Searching cadmium-doped crystals for a chosen change in volume per atom

Which of 9 cadmium-doped crystals has a change in volume per atom of 2.1 %, within 0.1 %? We calculate the change in volume per atom of one candidate at a time with PBEsol in VASP 6.6.1. Each candidate's distance to the site's neighbours comes from earlier calculations and appears in the table below.

\begin{tabular}{lrrr}
\hline
candidate & crystal structure & defect & mean distance to neighbours (Å) \\
\hline
NaLiTaNbO6 & R3 & Cd-doped, cell of 40 atoms & 2.32 \\
MgCu2 & R-3m & Cd-doped, −1.5\% biaxial strain in the (111) plane, cell of 24 atoms & 2.90 \\
InAlN2 & P3m1 & Cd-doped, cell of 36 atoms & 2.25 \\
Y2InN3 & I4/mmm & Cd-doped, cell of 30 atoms & 2.49 \\
CuAgHgGeTe4 & I-4 & Cd-doped, cell of 40 atoms & 2.83 \\
GaInAsP & P-4m2 & Cd-doped, +1.5\% biaxial strain in the (001) plane, cell of 32 atoms & 2.57 \\
AlGaInP3 & P3m1 & Cd-doped, cell of 24 atoms & 2.50 \\
InPt5P & P4/mmm & Cd-doped, cell of 28 atoms & 2.84 \\
Sb & R-3m & Cd-doped, cell of 32 atoms & 3.06 \\
\hline
\end{tabular}

Earlier data on cadmium-doped crystals suggest that the distance to the site's neighbours and the change in volume per atom move apart: a larger distance to the site's neighbours mostly comes with a smaller change in volume per atom. The choice of candidates follows this. For Cd-doped InPt5P, the first candidate, the calculation returns -0.1 %. Since the value lies below the target, we choose Cd-doped InAlN2 for its smaller distance to the site's neighbours, 2.25 Å. Its result is 2.1 %. This is the crystal the search is after, found after two runs.